### Locating a wanted shear modulus among crystals of three elements

Among 14 crystals of three elements, the aim is to find a crystal with a shear modulus of 77 GPa, within 2 GPa. The calculations use LDA in SIESTA 5.4.2 and treat one candidate at a time. Earlier calculations provide the volume per atom for every candidate, as listed in the table.

\begin{tabular}{lrr}
\hline
candidate & structure & volume per atom (Å³) \\
\hline
Al2SeS & R3m & 22.28 \\
Sc2Te2Se & R3m & 26.23 \\
MgPbSe2 & R-3m & 24.12 \\
CdCuO2 & P-4m2 & 11.28 \\
Ni2TeSe & P4mm & 17.71 \\
Mg3Te2Se & I-4m2 & 30.46 \\
AlIn2As3 & P-3m1 & 20.97 \\
Ga2TeSe & R3m & 26.15 \\
HfSnS4 & P-3m1 & 21.28 \\
LiNbO3 & R3c & 10.24 \\
ZnSnO3 & R32 & 11.19 \\
ZnGeSe & P3m1 & 19.08 \\
AgGaS2 & I-42d & 20.65 \\
HfPtSi & half-Heusler & 17.99 \\
\hline
\end{tabular}

Since earlier results for crystals of three elements show that those with a larger volume per atom mostly have a lower shear modulus, the volume per atom of each candidate offered a guide to where its shear modulus would lie.

For the first candidate, Al2SeS, the calculated shear modulus is 22 GPa.

This is below the target, and LiNbO3 is chosen next for its smaller volume per atom of 10.24 Å³. It yields 77 GPa.

With this, the search has found the crystal it was looking for after two runs.